The question addressed here is which of 8 crystals that contain aluminium reaches a longitudinal speed of sound of 6.81 km/s, with a tolerance of 0.20 km/s. It is answered by calculating the longitudinal speed of sound with HSE06 in VASP, candidate by candidate. The values of the mean atomic mass, known beforehand for all candidates, are given in the table below.

```json
[
  {"candidate": "AlCuTe2", "structure": "I-42d", "mean atomic mass (u)": 86},
  {"candidate": "Al2CuAgTe4", "structure": "I-4", "mean atomic mass (u)": 92},
  {"candidate": "AlCd2AgTe4", "structure": "I-42m", "mean atomic mass (u)": 109},
  {"candidate": "Al2CuAuSe4", "structure": "I-4", "mean atomic mass (u)": 79},
  {"candidate": "Al4SeCN2", "structure": "I-42m", "mean atomic mass (u)": 28},
  {"candidate": "AlAgS2", "structure": "P3m1", "mean atomic mass (u)": 50},
  {"candidate": "Mg2Al3GaO8", "structure": "R-3m", "mean atomic mass (u)": 23},
  {"candidate": "Mg2AlAgSe4", "structure": "I-42m", "mean atomic mass (u)": 62}
]
```

In earlier results for crystals that contain aluminium, those with a higher mean atomic mass have, for the most part, a lower longitudinal speed of sound. The selection of candidates takes this into account.

The search begins with AlCuTe2, for which the calculated longitudinal speed of sound is 4.12 km/s. This lies below the target. With its lower mean atomic mass of 50 u, AlAgS2 is calculated next and gives 5.32 km/s. Too low. The search turns to Al4SeCN2, whose mean atomic mass of 28 u is lower, and finds 8.76 km/s. After three runs, the search is closed without a result. The rule used to select candidates, taken together with the values already computed, places the required mean atomic mass between 28 u and 50 u. No untried candidate lies in this range. Of the crystals examined, AlAgS2 came nearest, with 5.32 km/s.